**How the strain along [001] under uniaxial stress sets the density of ZrN (rock salt)**

We look for the strain along [001] under uniaxial stress that brings the density of ZrN (rock salt) to 7.073 g/cm³, with a tolerance of 0.005 g/cm³. The calculations use revPBE as implemented in Quantum ESPRESSO 7.5. The choice is restricted to the settings -0.75, 0, +0.75 and +1.5 %, since runs are possible at these values only.

At 0 %, the starting point, the result is 7.142 g/cm³. It is well established that stretching a crystal usually lowers its density. With the current value too high, the sensible next choice is +0.75 %, and it yields 7.107 g/cm³.

A linear estimate through the two most recent results points to about +1.48 %. At +1.5 %, the nearest setting available, we get 7.072 g/cm³. With 7.072 g/cm³ at +1.5 %, the target of 7.073 g/cm³ is reached, after three runs.